The target is a band gap of 1.4 eV, within 0.1 eV, among 8 crystals of space group Cm that contain sulfur. Each candidate is calculated separately with PBE+D3(BJ) in SIESTA.

Earlier calculations give the formation energy of each candidate:

| candidate | formation energy (eV/atom) |
|---|---|
| Sn5Se7S3 | -0.4441 |
| Sn3Se2S4 | -0.4923 |
| Cd3TeSeS | -0.5041 |
| GaIn2Se2S | -0.5635 |
| Mg6Te3Se2S | -1.0416 |
| Ga2In4Se5S | -0.5499 |
| Al2GaIn3Se4S2 | -0.6294 |
| SnSeS | -0.4725 |

Earlier results for crystals of space group Cm that contain sulfur show that those with a higher formation energy mostly have lower values of band gap. This guides the choice.

For Sn5Se7S3, the first candidate, the band gap is 0.6 eV. Too low. Moving to a lower formation energy, the next candidate is Mg6Te3Se2S (-1.0416 eV/atom), which yields 2.0 eV. This is above the target. A candidate with a higher formation energy should help, and Al2GaIn3Se4S2 has one, at -0.6294 eV/atom. Its result is 1.0 eV. Of all three runs, the one closest to the goal was that of Al2GaIn3Se4S2, at 1.0 eV. By the results so far and the guiding rule, the crystal sought should have a formation energy between -1.0416 eV/atom and -0.6294 eV/atom, yet no candidate still untried lies there, and the search ends.